**Screening crystals of three elements for a chosen density**

This section searches 12 crystals of three elements for a density of 5.51 g/cm³, within 0.20 g/cm³. Each candidate is calculated in turn with LDA in VASP 6.6.1. The candidates and their known mean atomic mass are listed below.

| candidate | structure | mean atomic mass (u) |
|---|---|---|
| CsTlI3 | cubic perovskite | 143.6 |
| MgGa2O4 | spinel | 32.5 |
| IrMoSi | half-Heusler | 105.4 |
| VAlO3 | cubic perovskite | 25.2 |
| Cu2AgSn | Pm | 88.4 |
| TiNbMn4 | P6_3mc | 60.1 |
| Ge5Sn2Se7 | C2/m | 82.4 |
| Sc4AlN5 | C2/m | 27.7 |
| TaCr5N6 | C2/m | 43.7 |
| FePd3Pt4 | P-4m2 | 144.4 |
| Hf4SO7 | P1 | 71.5 |
| NbAl5Co4 | P4/mmm | 46.4 |

Among crystals of three elements, a higher mean atomic mass mostly goes with a higher density. The search uses this to pick candidates.

1. The search starts with TiNbMn4. The result is 8.22 g/cm³.
2. This is above the target. The next crystal is Sc4AlN5, whose mean atomic mass of 27.7 u is lower. It gives 4.42 g/cm³.
3. The straight line through the last two results points to a mean atomic mass of about 37.0 u. The next candidate is MgGa2O4, at 32.5 u. Its value is 5.32 g/cm³.

This value is close enough to the target. No further crystal is checked.